At which pressure does the density of Al2SbP (R3m) come to 3.519 g/cm³, within 0.020 g/cm³? We answer this with PBE+D3(BJ) calculations in CP2K. At present, runs can be done only at 0, 2, 4 and 8 GPa.

At 4 GPa, the first run gives 3.716 g/cm³.

So far the result is too high, and pressure raises the density. The search therefore moves to 2 GPa, giving 3.621 g/cm³.

The last two runs, joined by a straight line, point to about −0.1 GPa. The nearest setting available is 0 GPa, which gives 3.519 g/cm³.

The result meets the target of 3.519 g/cm³ within tolerance, and the search is complete.